Which biaxial strain in the (110) plane gives BeS (zinc blende) an in-plane stress of −1.71 GPa, within 0.30 GPa? We answer this with PBEsol calculations in Quantum ESPRESSO. We restrict the search to -1.5, -0.75, +0.75 and +1.5 %, since these are the only settings at which a run is possible.

We start with +0.75 % and obtain 1.63 GPa.

The value so far is too high. Since more stretching needs more tensile stress, we move to −0.75 %, which gives −1.69 GPa. We are now within the tolerance, so no further run is needed. The search takes two runs in total.